The question is which biaxial strain in the (10-10) plane brings the minimum optical phonon frequency of PbSb2O6 (P-31m) to 60.50 cm⁻¹, within 1.00 cm⁻¹. Runs with r2SCAN in the unnamed code are used to find it. The available runs cover the settings 0, +0.8, +1.6 and +2.4 %. No other setting can be run.

Starting at +0.8 %, the calculation returns 67.57 cm⁻¹.

The result lies above the target. To find the direction, a second run follows at +1.6 %, giving 60.81 cm⁻¹.

This value is within the tolerance. The search ends after two runs.